At what strain along [0001] under uniaxial stress does the uniaxial stress of BaTiO3 (R3m) reach -4.1 GPa, to within 0.7 GPa? We answer this with PBEsol calculations in VASP. Calculations are available only at -3, -1.5, +1.5 and +3 %, so the answer has to be one of these settings.

The search opens with a run at +3 %, which gives 6.2 GPa. At present the result is too high. We know that more stretching needs more tensile stress, and this points towards +1.5 %. That setting gives 3.3 GPa.

Drawing a straight line through the last two results, we expect the target near -2.3 %. We therefore run at -3 %, the closest available setting, and obtain -8.1 GPa. The linear estimate from the last two runs is about -1.4 %. The nearest setting we can use is -1.5 %, giving -3.8 GPa. This lies within the tolerance, so -4.1 GPa counts as reached after four runs in total.

All of the calculations mentioned so far appear below, listed in the order in which they were run.

| strain (%) | uniaxial stress (GPa) |
|---|---|
| 3 | 6.2 |
| 1.5 | 3.3 |
| -3 | -8.1 |
| -1.5 | -3.8 |